**Nb3WO8 (Cmmm): setting the mean nearest-neighbour distance by adjusting the pressure**

You wanted to know what pressure brings the mean nearest-neighbour distance of Nb3WO8 (Cmmm) to 1.9921 Å, give or take 0.0020 Å. I ran PET-MAD-S 1.6 calculations in UPET to find out. Bear in mind that the only settings available for runs are 0, 3, 6, 9 and 12 GPa.

A first calculation at 0 GPa came out at 1.9972 Å. Because pressure usually brings the atoms closer together, a value that is too high tells you which side of the range to search. I therefore went to 6 GPa and got 1.9791 Å. Drawing a straight line through the last two results gives about 1.7 GPa for the target. The closest setting I could use was 3 GPa, and there the result was 1.9878 Å. None of the available settings gets within the tolerance. The target of 1.9921 Å sits between the results for 0 GPa and 3 GPa, adjacent settings, and the better of them is 3 GPa with 1.9878 Å. A linear interpolation suggests the target would be reached at about 1.6 GPa.

I've listed every run below in the order it was carried out.

\begin{tabular}{lr}
\hline
pressure (GPa) & mean nearest-neighbour distance (Å) \\
\hline
0 & 1.9972 \\
6 & 1.9791 \\
3 & 1.9878 \\
\hline
\end{tabular}